**Search among crystals of four elements for a target effective hole mass**

Sought: one of 8 crystals of four elements with an effective hole mass of 1.3 mₑ, within 0.1 mₑ. Candidates are calculated one at a time with PW91 in SIESTA 5.4.2. The structures used here were relaxed with LDA in advance.

The table gives the band gap of every candidate from earlier calculations.

| candidate | band gap (eV) |
|---|---|
| Al2Ga2P3N (I-42m) | 0.90 |
| SnPbBi2O6 (R3) | 2.08 |
| ZrTi2Pb3O9 (P4mm) | 1.56 |
| TiPbBi2O6 (R3) | 1.95 |
| MgCdPF (P-6m2) | 0.64 |
| HfPbBi2O6 (R3) | 2.13 |
| Zn5CdSe3S3 (Cm) | 1.46 |
| ZrPbBi2O6 (R3) | 2.14 |

Earlier results for crystals of four elements show that a larger band gap mostly goes with a larger effective hole mass. This guides the choice of candidates. For MgCdPF, the first candidate, the effective hole mass is 0.7 mₑ. The value lies below the target, so SnPbBi2O6 is chosen for its larger band gap, 2.08 eV. It yields 1.3 mₑ. The result is within the tolerance. This crystal is the one sought, found after two runs.